Screening crystals that contain silicon by volume per atom

Using VASP with SCAN, the volume per atom is calculated for one candidate at a time, to find which of 9 crystals that contain silicon has a value of 13.299 Å³, within 0.400 Å³.

The following table gives the mean atomic mass of all candidates, which is known beforehand.

```
candidate  structure  mean atomic mass (u)
Si3P4          P-43m                    30
SiC3           P-4m2                    16
TaSi4C5         P3m1                    35
Si3Ge2C3        Fmm2                    33
SiGeO4          Cmmm                    27
TiPtSiGe      Pmn2_1                    86
SiC        rock salt                    20
Co3NiSi8       Pm-3m                    38
Si5Sn2C        P-42m                    49
```

Previous results for crystals that contain silicon indicate that the volume per atom is mostly larger where the mean atomic mass is higher. This relation guided the search.

The first calculation is for SiC and gives 8.137 Å³. Since the result is below the target, a crystal with a higher mean atomic mass is chosen next. This is Si5Sn2C, whose mean atomic mass is 49 u, and it gives 20.090 Å³. The last two results give a straight line. The target lies at a mean atomic mass of about 33 u. Of the candidates left, Si3Ge2C3 is closest (33 u). It gives 13.259 Å³. This is within the tolerance of the target, so this crystal is the one that was looked for.